Among 11 crystals of four elements, we look for one with a formation energy of -0.7492 eV/atom, to within 0.0900 eV/atom. Candidates are calculated one after another with PBEsol in Quantum ESPRESSO 7.5.

The table gives the mean nearest-neighbour distance of the candidates, taken from earlier calculations.

| candidate | structure | mean nearest-neighbour distance (Å) |
|---|---|---|
| Sr2ZnMoO6 | Fm-3m | 2.10 |
| K2BiSbS4 | C2/m | 2.87 |
| LaYTa2O8 | P2 | 1.99 |
| ZrCrCN | R3m | 2.14 |
| MnPbAsP | P3m1 | 2.39 |
| Na2WSnO6 | R-3 | 2.01 |
| Al2In2AsP3 | Pmm2 | 2.43 |
| ZrTiGe2O6 | Fm-3m | 2.11 |
| K3LaY2Te6 | C2/m | 3.17 |
| TiCrAlC | P-3m1 | 2.19 |
| In5Sb2As2P | R3m | 2.66 |

In earlier results for crystals of four elements, the mean nearest-neighbour distance and the formation energy mostly rise together: a larger mean nearest-neighbour distance, a higher formation energy. This trend guides the search among the candidates.

1. The search begins with Na2WSnO6, which gives -1.9952 eV/atom.
2. Too low. Next is a crystal with a larger mean nearest-neighbour distance, namely MnPbAsP (2.39 Å), which gives 0.1546 eV/atom.
3. Fitting a straight line to the last two results gives a mean nearest-neighbour distance of roughly 2.23 Å. Of those left, TiCrAlC (2.19 Å) is nearest, and its value is -0.4732 eV/atom.
4. A straight line through the last two results puts the target at a mean nearest-neighbour distance of about 2.10 Å. Of the remaining candidates, Sr2ZnMoO6 comes nearest (2.10 Å). It gives -2.4348 eV/atom.
5. Linear estimate: mean nearest-neighbour distance about 2.18 Å. Nearest remaining candidate: ZrCrCN, 2.14 Å. Result: -0.7838 eV/atom.

With -0.7838 eV/atom, ZrCrCN fulfils the condition after five runs.